The question here is which biaxial strain in the (100) plane brings the density of Co3NiSi4 (P2_1) to 6.345 g/cm³, with a tolerance of 0.020 g/cm³. The runs were done with PBE in VASP. We can run the calculations at 0, +1.5, +3 and +4.5 %, and at no other settings.

Starting at 0 %, we get 6.568 g/cm³. Our value is too high. It is known that stretching a crystal usually lowers its density. Following that, we try +3 % and obtain 6.334 g/cm³. This is within the tolerance, so the search ends here. An interpolation between the runs puts the exact value of 6.345 g/cm³ at about +2.86 %.